**Sb2Te2S (Cm): adjusting pressure to reach a given lattice parameter c**

I ask at which pressure the lattice parameter c of Sb2Te2S (Cm) reaches 9.424 Å, within 0.050 Å, and answer it with r2SCAN+D3(BJ) calculations in VASP. Only the settings 0, 1.5, 3, 4.5 and 6 GPa are open to calculation.

A first calculation at 0 GPa yields 9.836 Å. With the value too high at this point, I use the fact that pressure usually shortens the lattice parameters. Accordingly I run 3 GPa next, which gives 9.216 Å. A straight line through the last two runs reaches the target at about 2.0 GPa. The nearest setting available is 1.5 GPa, which gives 9.448 Å. The result falls inside the tolerance, and I stop the search at this point.